**Finding the biaxial strain in the (001) plane that gives Y3ScCu4 (Im-3m) the right in-plane stress**

The aim here is to find the biaxial strain in the (001) plane at which the in-plane stress of Y3ScCu4 (Im-3m) reaches -3.77 GPa, within 0.40 GPa. Calculations with PBE in the unnamed plane-wave code provide the answer. Runs are available at -3, -1.5, +1.5 and +3 % and at no other settings.

To begin with, a run at +1.5 % gives 1.71 GPa.

It is known that more stretching needs more tensile stress. Since the value found so far is too high, the search shifts accordingly to -3 %, where the result is -3.62 GPa. That falls inside the tolerance, which brings the search to a close.